Search over biaxial strain in its plane for a target band gap in BN (single layer)

We look for the biaxial strain in its plane that gives BN (single layer) a band gap of 4.61 eV, to within 0.01 eV, using PBE in FLEUR MaX-R8.1. The setup allows runs at 0, +0.75, +1.5 and +2.25 % and at no other settings.

First run at 0 %: 4.66 eV. Since the first run already uses an extreme setting and its value is too high, the search can only move one way. +0.75 % is next and gives 4.61 eV. The result falls within the tolerance, and the search ends.